Strain along [0001] under uniaxial stress as a handle on the density of ScIn3O6 (R3)

For ScIn3O6 (R3), the task is to tune the strain along [0001] under uniaxial stress until the density is 6.26 g/cm³ to within 0.01 g/cm³. The calculations were done with MACE-MPA-0 in MACE. Keep in mind that runs are only possible at -3, -2, -1 and 0 %, so the answer has to be one of those settings.

Starting at 0 %, the result is 6.23 g/cm³. The current value is too low, and stretching a crystal usually lowers its density. That makes -2 % the sensible next step. It gave 6.29 g/cm³. A straight line through the last two runs hits the target at about -1.0 %. The nearest setting available is -1 %, which gives 6.26 g/cm³. This one is inside the tolerance, which ends the search.